The mean nearest-neighbour distance of Na2LiNi3O6 (P-1) is to be brought to 1.945 Å, within 0.002 Å, by varying the biaxial strain in the (010) plane. Each run is a PBEsol calculation in the unnamed code. Runs are possible only at the following settings: -4.5, -3, -1.5 and 0 %.

Starting at 0 %, the result is 1.967 Å. So far the value is too high, and stretching a crystal usually moves its atoms apart. Hence the next run uses -3 %. Result: 1.944 Å. The result is close enough to 1.945 Å, and the search is complete after two runs.